**Finding a crystal with a given electron affinity among films that contain selenium**

In this example we search among 12 films that contain selenium. The goal is an electron affinity of 3.561 eV, within 0.040 eV. We run HSE06 calculations in the unnamed plane-wave code, one candidate after another.

For each candidate, the band gap has been calculated before. These values are collected below.

| candidate | crystal structure | film | band gap (eV) |
|---|---|---|---|
| Sr5TeSe4(100) | I4/m | 9.9 Å | 3.0 |
| Cd4HgTe4Se(100) | Imm2 | 6.8 Å | 2.0 |
| Mg2CdSeS2(010) | Cmc2_1 | 7.1 Å | 3.5 |
| Zn4CdTe4Se(100) | Imm2 | 6.4 Å | 2.6 |
| ZnCd4Te4Se(100) | I-4m2 | 6.7 Å | 2.1 |
| GaCdSbSe(11-20) | R3m | 10.8 Å | 1.7 |
| Pb5Te3Se2(11-20) | R-3m | 6.7 Å | 0.5 |
| SrAlGaSe4(100) | P4/nbm | 11.5 Å | 3.1 |
| InCdAgSe3(010) | Cm | 10.7 Å | 1.8 |
| Bi2SeO6(110) | Ccce | 10.7 Å | 4.1 |
| HfCu2Se3(110) | C2/m | 7.5 Å | 2.1 |
| Mg2ZnCdSe4(100) | I-42m | 11.8 Å | 1.5 |

The band gap is a good guide here. For films that contain selenium, earlier results show that a larger band gap mostly means a smaller electron affinity. We choose candidates with this in mind. The first candidate is Bi2SeO6(110). Its electron affinity comes out as 3.324 eV. The value lies below the target. The next candidate should have a smaller band gap. Mg2CdSeS2(010) has 3.5 eV, and it gives 3.342 eV. This falls short of the target. Next we look for a smaller band gap. We take SrAlGaSe4(100), whose band gap is 3.1 eV. It yields 3.569 eV. Here we have found the crystal we were looking for. No more candidates need checking.